To find the share of Hf replaced by Sc at which the density of states near the Fermi level of Hf2Ag (I4/mmm) is 0.563 states/eV per atom, within 0.020 states/eV per atom, I ran a series of calculations with PBEsol in VASP. I should add that I can only run the calculations at 0, 5.56, 10 and 25 % and at nothing in between.

My starting point was 10 %, and the result there was 0.499 states/eV per atom. It was too low, and without a second point I had no idea which way to go, so I ran 25 % as well, giving 0.620 states/eV per atom. The search ended without a match. The target of 0.563 states/eV per atom lies between the results for the neighbouring settings 10 % and 25 %, but neither comes within the tolerance. 25 % is the closer one, giving 0.620 states/eV per atom. Interpolating linearly between the two, the target would be reached at about 17.9 %.